Pressure required for a target volume per atom in NaOH (P2_1/m)

The aim is to find the pressure at which NaOH (P2_1/m) has a volume per atom of 10.28 Å³, to within 0.04 Å³. Calculations were performed with PBEsol using the unnamed code. The search is restricted to the computed settings, namely -1, 0, 0.3, 0.7, 0.9, 1.5, 2.1, 3, 4.5, 5, 7.5, 9 and 15 GPa.

Starting at 0 GPa, the value obtained is 10.41 Å³.

As pressure lowers the volume per atom, and the value obtained so far was too high, the search continued with 0.3 GPa. The result was 10.30 Å³.

As the result falls within the tolerance, the search is complete.